To find the biaxial strain in the (10-10) plane at which NiAs (NiAs type) has a Fermi velocity of 5.376 ×10⁵ m/s, within 0.009 ×10⁵ m/s, a series of PBEsol calculations was run in VASP 6.6.1. Only the settings -1.5, 0, +1.5 and +3 % were available for the runs.

We start at 0 %, where the calculation yields 5.467 ×10⁵ m/s. The value is above the target. Since one run alone does not indicate the direction, a second calculation follows at +3 %, yielding 5.549 ×10⁵ m/s.

The last step took the value further from the target, so -1.5 %, on the other side, is tried next, with a result of 5.374 ×10⁵ m/s. This meets the target of 5.376 ×10⁵ m/s within the tolerance, so the search stops after three runs. If one interpolates between the runs, 5.376 ×10⁵ m/s is obtained exactly at approximately -1.47 %.